We look for a crystal with a gap between filled and empty levels of 1.94 eV, give or take 0.20 eV, among 12 sulfur-doped crystals. Each candidate is calculated in turn with HSE06 in the unnamed plane-wave code.

From earlier calculations, the change in volume per atom of each candidate is already known. The values are listed below.

| candidate | crystal structure | defect | change in volume (%) |
|---|---|---|---|
| Al2CuAgTe4 | I-4 | S-doped, cell of 32 atoms | -2.231 |
| YGaO3 | Pnma | S-doped, cell of 40 atoms | 3.482 |
| Sr3Ti2O7 | I4/mmm | S-doped, cell of 48 atoms | 2.843 |
| SrCuSeF | P4/nmm | S-doped, cell of 32 atoms | -0.926 |
| Ba2LaRuO6 | P-1 | S-doped, cell of 40 atoms | 2.309 |
| NiO | R-3m | S-doped, cell of 28 atoms | 4.155 |
| InSb | wurtzite | S-doped, cell of 36 atoms | -0.752 |
| Ga4CdSb4Se | R3m | S-doped, cell of 30 atoms | -0.815 |
| InAgSe2O8 | C2/m | S-doped, cell of 48 atoms | 3.621 |
| Si | Cmcm | S-doped, cell of 60 atoms | 0.055 |
| MgTa2O6 | P4_2/mnm | S-doped, cell of 36 atoms | 3.365 |
| BaGeB2O6 | R-3 | S-doped, cell of 40 atoms | 3.347 |

In sulfur-doped crystals, as earlier results show, the gap between filled and empty levels is mostly larger when the change in volume per atom is larger. This served as our guide in the search.

We start with S-doped SrCuSeF, which gives 2.47 eV. Too high, so we move to a smaller change in volume per atom. The candidate S-doped Al2CuAgTe4 has -2.231 % and gives 2.07 eV. That matches the target of 1.94 eV, and the search stops after two runs.